Finding the biaxial strain in the (0001) plane that gives Al4Te2SeS (P3m1) a chosen in-plane stress

We want to find the biaxial strain in the (0001) plane at which Al4Te2SeS (P3m1) has an in-plane stress of 2.8 GPa, give or take 0.3 GPa. To find it, we run r2SCAN+D4 calculations in VASP. The available settings are limited to -3, -1.5, +1.5 and +3 %.

Our first try is at -1.5 %, which gives -1.7 GPa. Our current value is too low, and more stretching needs more tensile stress. The search therefore moves to +3 %, which gives 2.9 GPa. That is within the tolerance, so the search ends here. If we interpolate between the runs, the value would be exactly 2.8 GPa at roughly +2.90 %.